# Search among crystals that contain aluminium for a specified elastic constant C12

An elastic constant C12 of 163 GPa, to within 5 GPa, is sought among 14 crystals that contain aluminium. One candidate at a time is calculated with PBE in the unnamed code. In the following table, the mean nearest-neighbour distance known from earlier calculations is shown for each candidate.

| candidate | mean nearest-neighbour distance (Å) |
|---|---|
| AlIn2N3 (P3m1) | 2.03 |
| La2YAl3O9 (P4/mmm) | 2.04 |
| ScAl3In2N6 (P3m1) | 1.99 |
| TiAl2Ni (Heusler) | 2.64 |
| AlSb (zinc blende) | 2.70 |
| TaAlWC (R3m) | 2.32 |
| Sc3Al2GaN6 (R3) | 1.96 |
| Ga3AlAs4 (P-4m2) | 2.48 |
| ScAlBi2O6 (P-6m2) | 2.06 |
| Al3BN4 (P-43m) | 1.75 |
| Al3GaO6 (R3) | 1.89 |
| AlGaIn2Sb4 (P3m1) | 2.76 |
| Sr3AlN3 (P6_3/m) | 2.15 |
| Sc2AlBiO6 (R3) | 2.02 |

For crystals that contain aluminium, a lower elastic constant C12 has mostly been found together with a larger mean nearest-neighbour distance in earlier results, and candidates are chosen on this basis.

Starting with Al3GaO6, the result is 154 GPa. As the value lies below the target, Al3BN4 is selected, having a smaller mean nearest-neighbour distance of 1.75 Å. It gives 160 GPa. This is the crystal that was sought, and the search ends after two runs.